For Ir (fcc), we looked for the share of Ir replaced by Ru at which the lattice parameter a was 3.8373 Å, give or take 0.0020 Å. We ran PBE in SIESTA at one setting after another. We could only run calculations at 0, 25, 50, 75 and 100 %, so we limited the search to these settings.

We started at 75 % and got 3.8282 Å. Too low. One run did not tell us the direction, so we made a second one at 50 % and got 3.8381 Å. That result fell within the tolerance of the target, and we ended the search after two runs. By interpolating between the runs, we found that the value would be exactly 3.8373 Å at about 52.0 %.